The task was to find a crystal with an elastic constant C44 of 39.83 GPa, within 4.00 GPa, among 13 crystals of space group P3m1. Calculations used PET-MAD-S 1.6 in UPET 0.3.1, one crystal after another. The mean nearest-neighbour distance of every candidate was already known from earlier calculations. Here they are.

```
candidate     mean nearest-neighbour distance (Å)
AlAuSe2                                      2.44
TaWMoN3                                      2.17
Mg3Zn3SeS5                                   2.39
InBSb2                                       2.43
HfSi2C3                                      1.92
Si11Sn                                       2.38
Zn2AsI                                       2.48
Ca2SbCl                                      2.89
InAgAu3                                      2.76
ZnCdHg4Te4S2                                 2.68
Cd5HgTe4Se2                                  2.75
Ta2WCN2                                      2.20
TaSi5C6                                      1.90
```

The choice followed earlier results for crystals of space group P3m1. In these, the elastic constant C44 was mostly lower where the mean nearest-neighbour distance was larger. The search began with TaSi5C6, which gave 112.85 GPa. The result was above the target. We chose Si11Sn, whose mean nearest-neighbour distance was larger at 2.38 Å. It gave 41.49 GPa. This was the one. It met the target of 39.83 GPa, and the search ended after two runs.